## Tuning the volume per atom of Cs2Sn2Br3Cl3 (P4mm) through the strain along [100] under uniaxial stress

Sought is the strain along [100] under uniaxial stress at which Cs2Sn2Br3Cl3 (P4mm) has a volume per atom of 38.166 Å³ (within 0.040 Å³). Calculations with SevenNet-l3i5 in SevenNet are used for this. Only the settings -0.8, 0, +0.8 and +1.6 % can be used for the runs.

At 0 %, a value of 38.278 Å³ is found in the first run. It is known that stretching a crystal usually gives it more volume. With the current value too high, the search was therefore moved to -0.8 %, which gave 38.080 Å³. Between the neighbouring settings -0.8 % and 0 % the target of 38.166 Å³ is crossed, yet neither result falls within the tolerance. The best result, 38.080 Å³, was obtained at -0.8 %. If a straight line is drawn between the two results, 38.166 Å³ is reached at about -0.45 %.